# Biaxial strain in the (0001) plane needed for a target maximum atomic spin moment of NbCrSiC (R3m)

Task: set the biaxial strain in the (0001) plane so that the maximum atomic spin moment of NbCrSiC (R3m) is 0.14 μB, within 0.01 μB. Method: vdW-DF-cx. Program: SIESTA. These calculations start from structures relaxed with another method, PBEsol. Calculations can be done at -2.4, -1.6, -0.8 and 0 % and at no other setting.

The search starts at 0 %. The result is 0.36 μB. The first run used a setting at one end of the range. Its value was too high. Only settings on one side remain. The next run uses −1.6 %. It gives 0.22 μB.

A straight line through the last two runs reaches the target at about −2.51 %. The nearest available setting is −2.4 %. It gives 0.14 μB. The target 0.14 μB is met within the tolerance. The search ends here.